## Screening crystals that contain lead by elastic constant C33

Which of 9 crystals that contain lead has an elastic constant C33 of 71.18 GPa, within 6.00 GPa? The elastic constant C33 is calculated with SevenNet-l3i5 in SevenNet 0.13.0, one candidate at a time. From earlier calculations, the formation energy is known for every candidate:

```
candidate           formation energy (eV/atom)
MgPbSeS (R3m)                            -0.89
CdPbP2 (P-4m2)                            0.09
Zr3Au4Pb2 (P-62m)                        -0.21
Al2SnPbO6 (P-3m1)                        -1.94
BaPbF4 (R-3m)                            -3.17
CrPb2 (P6_222)                            0.47
TiPbTeO2 (P4mm)                          -1.66
SiSn2Pb (R3m)                             0.23
SrHf2PbO6 (P4/mmm)                       -2.95
```

The choice is guided by earlier results for crystals that contain lead: where the formation energy is higher, the elastic constant C33 is mostly lower.

For SiSn2Pb, the first candidate, the elastic constant C33 comes out as 64.25 GPa. The result falls short of the target, so a crystal with a lower formation energy follows. CdPbP2, with 0.09 eV/atom, gives 67.11 GPa. The result lies within the tolerance, so this is the crystal being sought.